Which of 10 crystals that contain titanium has a bulk modulus of 108 GPa, within 5 GPa? We calculated the bulk modulus with PET-MAD-S 1.6 in UPET 0.3.1, one candidate at a time. The formation energy of each candidate, known from earlier calculations, is listed in the following table.

| candidate | structure | formation energy (eV/atom) |
|---|---|---|
| TiAl2Rh | P3m1 | −0.42 |
| Ti4SiC3 | P6_3/mmc | −0.99 |
| Ti3Nb3Ga2 | Pmm2 | −0.29 |
| Zr4Ti2NbMoSi8 | Cm | −0.78 |
| TiZnTl2S4 | C2/m | −0.95 |
| Ti3AlSi2 | P6_3/mmc | −0.31 |
| HfTiNbN3 | I4mm | −1.70 |
| HfTiC2 | P4/nmm | −1.05 |
| Hf2TiC3 | Cmmm | −1.06 |
| Hf3TiMo2N6 | P-62m | −1.40 |

The choice of candidates was guided by earlier results for crystals that contain titanium, in which a higher formation energy mostly goes with a lower bulk modulus.

We began with Zr4Ti2NbMoSi8, for which the bulk modulus is 151 GPa. To lower the result, we selected a crystal with a higher formation energy: TiAl2Rh, at −0.42 eV/atom. Its calculation yields 118 GPa. Fitting a straight line to the last two points, the target corresponds to a formation energy near −0.31 eV/atom. Ti3AlSi2, at −0.31 eV/atom, is the nearest candidate left and yields 110 GPa. With the tolerance met, this crystal is identified as the one sought.